## Finding the biaxial strain in the (0001) plane that gives SiGe (P-6m2) the mean nearest-neighbour distance we want

At which biaxial strain in the (0001) plane does SiGe (P-6m2) reach a mean nearest-neighbour distance of 2.403 Å, within 0.002 Å? I worked this out with MACE-MPA-0 calculations in MACE. Only 0, +1.2, +2.4 and +3.6 % are available as settings for these runs.

Starting at 0 %, the calculation gave 2.399 Å. With the current value too low, and given that stretching a crystal usually moves its atoms apart, the sensible next step was +1.2 %. It produced 2.409 Å. Neither of the adjacent settings 0 % and +1.2 % gets within the tolerance, although 2.403 Å lies between what they give. The best of them is 0 %, with 2.399 Å. By linear interpolation the target would be reached at about +0.5 %, which is not one of the available settings.